### Finding the thickness of a hydrogen-capped film with (111) faces that gives C (diamond) a chosen minimum direct gap

Runs with PBE+D2 in Quantum ESPRESSO are used to find the thickness of a hydrogen-capped film with (111) faces that brings the minimum direct gap of C (diamond) to 2.623 eV, within 0.020 eV. The choice is limited to 4.1, 8.2, 12.3 and 16.4 Å, since runs are possible only there.

The search starts at 12.3 Å, which gives 2.715 eV. The value is too high. With one run the direction is unknown, so a second is made at 16.4 Å, giving 2.630 eV. That is close enough to 2.623 eV. The search needed two runs in all.